Out of 12 films with (001) faces, which one has an ionisation energy of 8.609 eV (within 0.100 eV)? To find out, we calculated the ionisation energy for the candidates one after the other, using HSE06 in VASP. Before these calculations, the crystal structures had been relaxed with PBEsol.

From earlier calculations we already know the band gap for every candidate. These values are shown here:

\begin{tabular}{lrrr}
\hline
candidate & crystal structure & film & band gap (eV) \\
\hline
La2O3(001) & P-3m1 & 6.0 Å & 5.17 \\
YbH2(001) & Pnma & 9.8 Å & 3.77 \\
PbSe(001) & rock salt & 18.5 Å & 1.14 \\
CsAgCl2(001) & – & 14 Å, Ag at the surface & 3.56 \\
PbS(001) & rock salt & 17.7 Å & 1.46 \\
KCl(001) & rock salt & 9.4 Å & 6.19 \\
AgCl(001) & – & 8 Å, Ag at the surface & 2.54 \\
Ba5P4(001) & Pnma & 8.4 Å & 1.24 \\
TiO2(001) & Pbcn & 12.2 Å & 3.94 \\
InS(001) & Pnnm & 5.9 Å & 1.29 \\
TiGeO4(001) & I4\_1/a & 5.1 Å & 4.48 \\
BiAsO4(001) & I4\_1/a & 5.8 Å & 4.01 \\
\hline
\end{tabular}

Our choice was guided by earlier results for films with (001) faces, where those with a larger band gap mostly also have a higher ionisation energy.

First we calculated PbS(001): 4.694 eV. Since this is too low, the next candidate should have a larger band gap. We chose TiGeO4(001) (4.48 eV) and got 8.614 eV. That is close enough, so this is the one.